Among 15 chlorine-doped crystals, I look for a substitution energy of 4.1 eV within 0.2 eV. Each candidate is calculated in turn with PBEsol in Quantum ESPRESSO. I start from the change in volume per atom values of the candidates, known from earlier calculations and collected in the following table.

```
candidate    crystal structure                                                                defect  change in volume (%)
SnO2                  P4_2/mnm                                            Cl-doped, cell of 24 atoms                  6.56
PbBrF                   P4/nmm                                            Cl-doped, cell of 24 atoms                 −0.92
Sr2ZrTiO6                 I4/m                                            Cl-doped, cell of 40 atoms                  2.93
BaZrO3                  I4/mcm                                            Cl-doped, cell of 30 atoms                  3.41
LiNbO2                P6_3/mmc                                            Cl-doped, cell of 32 atoms                  3.71
Ba3Sr3P4O16               C2/m                                            Cl-doped, cell of 26 atoms                 13.55
Na2PHO4                   P2_1                                            Cl-doped, cell of 32 atoms                  6.89
Ca3PbO                   Pm-3m                                            Cl-doped, cell of 35 atoms                  3.92
Ti4CN3                    R-3m                                            Cl-doped, cell of 32 atoms                  3.09
WC                     WC type                                            Cl-doped, cell of 36 atoms                  1.96
LaTa3O9                   C2/m                                            Cl-doped, cell of 26 atoms                  3.25
PdTe2                CdI2 type  Cl-doped, +0.8% biaxial strain in the (0001) plane, cell of 27 atoms                  0.03
La2O3                    P-3m1                                            Cl-doped, cell of 30 atoms                  3.46
CuO                   wurtzite                                            Cl-doped, cell of 36 atoms                  2.98
NbFeO4                    Cmmm     Cl-doped, +2% biaxial strain in the (001) plane, cell of 24 atoms                  1.66
```

For chlorine-doped crystals, earlier results indicate that the substitution energy is mostly higher where the change in volume per atom is larger. This guides my choice.

1. A first calculation for Cl-doped CuO yields 0.2 eV.
2. Too low. A crystal with a larger change in volume per atom comes next, namely Cl-doped Ba3Sr3P4O16 at 13.55 %, which gives 4.6 eV.
3. The value lies above the target, so I select Cl-doped Na2PHO4, with a smaller change in volume per atom of 6.89 %. I find 4.0 eV.

This crystal matches the target of 4.1 eV within the tolerance, so it is the one I was looking for. The search took three runs.